Selecting from crystals of space group P4/mmm by density

There are 11 crystals of space group P4/mmm to choose from. The aim is a density of 8.7 g/cm³, within 0.2 g/cm³. Candidates are calculated one after the other with PET-OMat-S in UPET.

Each candidate is listed with its mean atomic mass, which is known beforehand.

| candidate | mean atomic mass (u) |
|---|---|
| FeNi7Pt6 | 116.9 |
| YHfN2 | 73.9 |
| YBi2ClO4 | 75.8 |
| PdRuSi4 | 53.3 |
| Ti2TaRu4W | 108.1 |
| LaTi2BiO6 | 54.0 |
| ScVPb2O6 | 60.6 |
| Pb2TeS | 143.5 |
| MoSeO2 | 51.7 |
| AlTlSeS | 85.6 |
| La2ScTiO6 | 46.7 |

For crystals of space group P4/mmm, earlier results indicate that the mean atomic mass and the density tend to rise together. This informs which candidate to try. We begin with MoSeO2. The result is 4.7 g/cm³. The value is too low. A higher mean atomic mass is called for, so AlTlSeS comes next (85.6 u). The result is 6.1 g/cm³. This is too low. The next candidate should have a higher mean atomic mass. We take FeNi7Pt6, with a mean atomic mass of 116.9 u. It gives 14.9 g/cm³. The result lies above the target. We therefore turn to a crystal with a lower mean atomic mass: Ti2TaRu4W, at 108.1 u. Its value is 11.9 g/cm³. This search closes without a result after four runs. Its guiding rule and the values found so far point to a mean atomic mass above 85.6 u and below 108.1 u. No candidate left untried lies in that window. The best approach was 6.1 g/cm³, for AlTlSeS.